For NaLiTa2O4 (P-3m1), the biaxial strain in the (0001) plane is varied until the minimum direct gap lies within 0.03 eV of 1.65 eV. The minimum direct gap at each setting is calculated with PBE in ABINIT. Runs are available only at -0.8, 0, +0.8 and +1.6 %.

The search starts at +1.6 %, where the value is 1.25 eV.

The starting run, at the edge of the range, returned a value below the target. This leaves settings on a single side. The run with +0.8 % follows and yields 1.45 eV.

A straight line through the last two runs reaches the target at about 0.00 %. The nearest available setting, 0 %, gives 1.66 eV.

The search is complete after three runs, since this value is within the tolerance.